## Targeting a prescribed minimum direct gap of GaCuO2 (P6_3/mmc) via the strain along [0001] under uniaxial stress

The target is a minimum direct gap of 1.584 eV ± 0.010 eV for GaCuO2 (P6_3/mmc). The strain along [0001] under uniaxial stress is varied and each setting is evaluated with LDA (VWN) in FLEUR MaX-R8.1. Crystal structures were relaxed beforehand with PBEsol. Calculations are available only at the following settings: -1, 0, +1 and +2 %.

The search starts at 0 %, giving 1.664 eV. Too high. To determine the trend, a second run is made at +2 %, yielding 1.516 eV. A linear fit to the two most recent results places the target near +1.1 %. At +1 %, the nearest setting available, the result is 1.591 eV. This lies within the tolerance, and the search ends.

The complete run sequence, in order of execution, is given below.

```
strain (%)	minimum direct gap (eV)
0	1.664
2	1.516
1	1.591
```